The runs below search for the pressure that gives CaMoO3 (cubic perovskite) a volume per atom of 12.18 Å³, allowing 0.03 Å³ either way. They were done with PBE in Quantum ESPRESSO 7.5. The data set contains runs for 0, 3, 6 and 12 GPa, and for no other settings.

Starting at 0 GPa, the calculation gives 12.36 Å³. We know that pressure lowers the volume per atom. With the value so far too high, the next run is placed at 3 GPa. It gives 12.17 Å³. That lies close enough to the target of 12.18 Å³, so no further runs are needed.